# Which of the films with (111) faces that contain gold has the wanted surface energy

Question: which of these 12 films with (111) faces that contain gold reaches a surface energy of 1.241 J/m², within 0.040 J/m²? I answer it by calculating candidates one by one with PBEsol in VASP. The table below shows the mean nearest-neighbour distance for every candidate, taken from earlier calculations.

| candidate | crystal structure | film | mean nearest-neighbour distance (Å) |
|---|---|---|---|
| CuAu3(111) | Cu3Au type | 4.6 Å | 2.6930 |
| NiAu3(111) | Cu3Au type | 6.8 Å | 2.7293 |
| ZnAu3(111) | Cu3Au type | 11.6 Å | 2.8201 |
| Cd3Au(111) | Cu3Au type | 7.4 Å | 2.9714 |
| Al2Au(111) | antifluorite | 10.4 Å | 2.5784 |
| Ag3Au(111) | Cu3Au type | 4.7 Å | 2.8646 |
| LiAu3(111) | Cu3Au type | 4.6 Å | 2.7944 |
| Co3Au(111) | Cu3Au type | 4.2 Å | 2.4129 |
| In2Au(111) | antifluorite | 15.1 Å | 2.8307 |
| AuPd3(111) | Cu3Au type | 4.5 Å | 2.7505 |
| Au(111) | bcc | 8.4 Å | 2.7174 |
| Au3Pt(111) | Cu3Au type | 7.0 Å | 2.8259 |

Among films with (111) faces that contain gold, a larger mean nearest-neighbour distance has mostly gone with a lower surface energy in earlier results, and this guides my choice.

I begin with In2Au(111) and get a surface energy of 0.664 J/m². The value is too low, so the next candidate is Al2Au(111), with a smaller mean nearest-neighbour distance of 2.5784 Å. It yields 1.218 J/m². With this I have found the crystal for the target of 1.241 J/m² after two runs.